The question is which of 10 crystals of three elements reaches a maximum zone-centre phonon frequency without LO shift of 821 cm⁻¹, with a tolerance of 20 cm⁻¹. Candidates are calculated individually with BLYP in SIESTA.

Earlier calculations provide the volume per atom of all candidates. They are collected in the table below.

```
candidate        volume per atom (Å³)
HfSiO4 (Cmmm)                   10.70
Mg2FeH6 (Fm-3m)                  7.51
Sc2PI3 (P4/mmm)                 31.97
W2MoN3 (Amm2)                   10.76
ZrSiO4 (Cmmm)                   10.89
ZnNi3N (Pm-3m)                  11.07
TiSiO4 (Cmmm)                    9.66
ZrRuC (P-62m)                   13.38
Ca3MgO (Pm-3m)                  25.05
Sc3PbB (Pm-3m)                  21.32
```

The candidates are crystals of three elements. For such crystals of three elements, earlier results link a larger volume per atom with a lower maximum zone-centre phonon frequency without LO shift in most cases. The choice relies on this link. The search starts with ZnNi3N, which gives 575 cm⁻¹. Since the value is below the target, a crystal with a smaller volume per atom is chosen next. This is Mg2FeH6 (7.51 Å³), which gives 1936 cm⁻¹. Joining the two most recent results by a straight line indicates a volume per atom of about 10.43 Å³. Among those left, HfSiO4 (10.70 Å³) lies nearest and gives 815 cm⁻¹. This crystal meets the target, which ends the search.